We look for the thickness of a film with (11-20) faces at which ZrHfN2 (P-6m2) has a mean nearest-neighbour distance of 2.085 Å, within 0.004 Å. The runs use PET-OMAD-S in UPET. The search is limited to 4.8, 6.3, 7.9 and 9.5 Å. Runs at other settings are not possible.

We start at 9.5 Å. The result is 2.161 Å. The first run used an end setting and gave a value that was too high. Only settings on one side remain. The next is 6.3 Å, which gives 2.118 Å. The change was in the right direction but too small. A run further on, at 4.8 Å, gives 2.086 Å. This is within the tolerance, so the search ends.